The goal is a density of 5.64 g/cm³ for ZnGeN2 (P2_1/c), within 0.01 g/cm³. We change the biaxial strain in the (001) plane and calculate the density with PBEsol, using GPAW. Only the settings -1.5, -0.75, 0, +0.75 and +1.5 % can be used for the runs.

The search starts at 0 %, with a result of 5.75 g/cm³.

The current value is too high. Because stretching a crystal usually lowers its density, the next setting is +1.5 %. This run gives 5.64 g/cm³.

The result is within the tolerance. The search is done.